This section searches 12 crystals that contain sulfur for an effective hole mass of 0.431 mₑ within 0.030 mₑ, calculating one candidate after another with PBEsol in Quantum ESPRESSO 7.5.

For each candidate, the minimum direct gap is available from earlier calculations. The values are these:

| candidate | structure | minimum direct gap (eV) |
|---|---|---|
| Zn4SeS3 | P-43m | 1.8 |
| Pb2SeS | P-3m1 | 1.1 |
| RbLiS | P4/nmm | 2.9 |
| Li4SO | P-43m | 2.9 |
| K2Hg3Si2S8 | C2 | 2.1 |
| YInSeS | R3m | 1.7 |
| MgCdSnS3 | P3m1 | 1.1 |
| ScAgS2 | P3m1 | 1.9 |
| CdPb4Te4S | R3m | 0.6 |
| ZnBeS2 | P3m1 | 3.1 |
| BaTiSO2 | P4/mmm | 0.8 |
| MgHgS2 | P3m1 | 0.7 |

For crystals that contain sulfur, earlier results indicate that the effective hole mass is mostly larger where the minimum direct gap is larger. The search uses this as a guide.

1. Run 1: RbLiS, 1.047 mₑ.
2. Too high. Next: Zn4SeS3, with a smaller minimum direct gap (1.8 eV). Result: 0.316 mₑ.
3. The result falls short of the target. The next candidate has a larger minimum direct gap: K2Hg3Si2S8 (2.1 eV), giving 0.762 mₑ.
4. A straight line through the last two results puts the target at a minimum direct gap of about 1.9 eV. Of the crystals left, ScAgS2 comes nearest, with 1.9 eV, and gives 0.436 mₑ.

This is the crystal sought. The search is complete after four runs.